So for ZrTiO4 (Cmmm), we're looking for the biaxial strain in the (001) plane where the effective hole mass comes out at 1.979 mₑ, within 0.010 mₑ. The runs are PBE, done in Quantum ESPRESSO. Runs are possible at -2, -1, 0, +1 and +2 %. That's the full list.

Start with 0 %. It comes out at 2.148 mₑ. That's too high. One run doesn't tell us which way to go. So we try -2 % next. It gives 1.932 mₑ. Between -2 % and 0 % the value crosses the target. So -1 % is next. It comes out at 2.006 mₑ. So the search ends without a match. The target is 1.979 mₑ. It sits between -2 % and -1 %. There is no setting between those two. The best we have is -1 %, which gives 2.006 mₑ. A linear estimate puts the target at about -1.4 %.